# Volume per atom of Th (fcc) as a function of share of Th replaced by Y

Goal of this search: a volume per atom of 32.59 Å³ for Th (fcc), with a tolerance of 0.05 Å³. The setting varied is share of Th replaced by Y. Calculations use r2SCAN in the unnamed plane-wave code. The choice of settings is fixed. Calculations can be done at 0, 25, 50, 75 and 100 %, and at no other values.

Run one is at 0 %. It yields 31.92 Å³. At the end of the range, the first run gave a value that is too low. That leaves settings on one side only. Next is 50 %, which gives 32.44 Å³. By a straight line through the last two points, the target lies at about 64 %. The run at 75 %, the nearest setting, gives 32.70 Å³. At this point the search stops. Neither 50 % nor 75 % is within the tolerance, although 32.59 Å³ lies between their results. The two are neighbours. Closest is 75 %, with 32.70 Å³. Interpolating linearly gives about 64 % for the target.